A search of crystals that contain tin for a given effective electron mass

Which of 14 crystals that contain tin has an effective electron mass of 0.17 mₑ, within 0.01 mₑ? To find out, the effective electron mass was calculated for one candidate after another with LDA in GPAW. Before these calculations, the structures were relaxed using a different method, PBE.

The table below lists the band gap of each candidate, taken from earlier calculations.

| candidate | structure | band gap (eV) |
|---|---|---|
| Cd3Sn2PbS6 | Pm | 0.4 |
| MgZnSn2O6 | R3 | 1.7 |
| SnSiO4 | P2 | 2.5 |
| Cs2SnPbBr3Cl3 | Pm | 1.3 |
| Si3SnO8 | P-4 | 3.9 |
| SnS2 | Fd-3m | 1.0 |
| ZnCdSn2O6 | R3 | 0.9 |
| HfSi2SnO8 | I-4m2 | 2.5 |
| SiGeSn2O8 | Cmmm | 1.0 |
| Si4SnC5 | Imm2 | 0.9 |
| SrAl2SnO6 | P-3m1 | 1.1 |
| Hf2SiSnO8 | Cmm2 | 2.6 |
| GeSnO4 | P-42_1m | 0.5 |
| Ba2SrSn3O9 | P-3m1 | 0.4 |

The choice of candidates was guided by earlier results for crystals that contain tin, in which a larger band gap is mostly accompanied by a larger effective electron mass.

I began with SnS2, which gives 0.43 mₑ. The value is above the target, so the next candidate has a smaller band gap. This is GeSnO4 (0.5 eV), which gives 0.17 mₑ. This is close enough to 0.17 mₑ to meet the tolerance, so this crystal is the one that was wanted.